Here I looked for the pressure that gives CdCuF4 (P4/mmm) a lattice parameter c of 5.056 Å, allowing a deviation of 0.006 Å. All runs used LDA in GPAW. Keep in mind that we can only run the calculations at 0, 3, 6, 9 and 12 GPa, so the answer has to be one of those settings.

The first run, at 0 GPa, gives 5.147 Å. The current result is too high, and pressure usually shortens the lattice parameters. Putting those two together, the next setting to try was 6 GPa. It gave 5.087 Å. The last two points, joined by a straight line, hit the target at about 9.1 GPa. The nearest setting to that is 9 GPa, which comes out at 5.060 Å. That is within the tolerance, so the search stops here.